Finding the biaxial strain in the (001) plane that gives Si2N2O (Cmc2_1) a chosen density

We seek the biaxial strain in the (001) plane at which Si2N2O (Cmc2_1) has a density of 2.716 g/cm³, to within 0.010 g/cm³, and determine it with PBEsol calculations in VASP 6.6.1. Only a discrete set of settings can be examined here, namely -2.4, -1.2, 0, +1.2 and +2.4 %.

The first run, at +2.4 %, gives 2.667 g/cm³. The value so far is too low. Since stretching a crystal usually lowers its density, the next setting lies on the side that corrects this, and it is +1.2 %. It gives 2.717 g/cm³. The result meets the target of 2.716 g/cm³ within the tolerance, which ends the search after two runs. Between the runs, interpolation puts the point where the value is exactly 2.716 g/cm³ at about +1.22 %.